**A crystal with a chosen change in volume per atom among point defects in crystals that contain selenium**

We looked for a crystal among 10 point defects in crystals that contain selenium whose change in volume per atom is -1.20 %, within 0.08 %, calculating one candidate at a time using PBE+D3(BJ) in VASP 6.6.1. For reference, here is the distance to the site's neighbours of every candidate, taken from previous calculations.

```
candidate	crystal structure	defect	mean distance to neighbours (Å)
Sb2Te2Se	C2/m	Bi-doped, cell of 30 atoms	3.12
Zr2Pt3Se8S2	P-3m1	Cl-doped, cell of 45 atoms	2.72
Sn3Se2S4	P-3m1	Br-doped, cell of 36 atoms	2.88
In2SeS	P-6m2	6.25% Cd	2.61
Hf3Se5S	P3m1	Ti-doped, cell of 36 atoms	2.53
Hf3TeSe3S2	P3m1	P-doped, cell of 36 atoms	2.55
Hf3SeS5	P3m1	Nb-doped, cell of 36 atoms	2.50
Hf4TeSe7	Pm	P-doped, cell of 24 atoms	2.54
Sn4SeS7	P3m1	As-doped, cell of 36 atoms	2.70
ZrTeSe	P-6m2	12.5% As	2.62
```

For point defects in crystals that contain selenium, previous calculations suggest a simple rule: where the distance to the site's neighbours is larger, the change in volume per atom is mostly larger. The next candidate is picked accordingly.

1. Starting with Bi-doped Sb2Te2Se, the calculated change in volume per atom is -0.60 %.
2. Above the target, so the search turns to a smaller distance to the site's neighbours. For Br-doped Sn3Se2S4, with a distance to the site's neighbours of 2.88 Å, the result is 0.67 %.
3. Here Br-doped Sn3Se2S4 moved the result away from the target, against expectation from the rule of thumb. The distance to the site's neighbours alone does not settle it, and we go on. Since the value is too high, the next candidate should have a smaller distance to the site's neighbours. That is Ti-doped Hf3Se5S, at 2.53 Å, and it yields -1.19 %.

This crystal is the one we were looking for, so the search stops here.